## Finding the share of O replaced by N that gives AlGaO3 (Cm) a target gap between filled and empty levels

The target here is a gap between filled and empty levels of 0.1 eV for AlGaO3 (Cm), accepted within 0.2 eV. Runs at different values of the share of O replaced by N are calculated with PBEsol in Quantum ESPRESSO 7.5 until one meets it. Calculations are possible at 0, 5.56, 8.33 and 16.67 %. Settings in between these values are not covered.

The first run, at 5.56 %, gives 1.0 eV.

The value is too high. Since one run alone does not tell which direction lowers it, a second run follows at 8.33 %, giving 0.8 eV.

A straight line through the last two runs reaches the target at about 18.0 %. The nearest available setting is 16.67 %, which gives 0.0 eV.

With this result inside the tolerance, the workflow stops, having used three runs in total.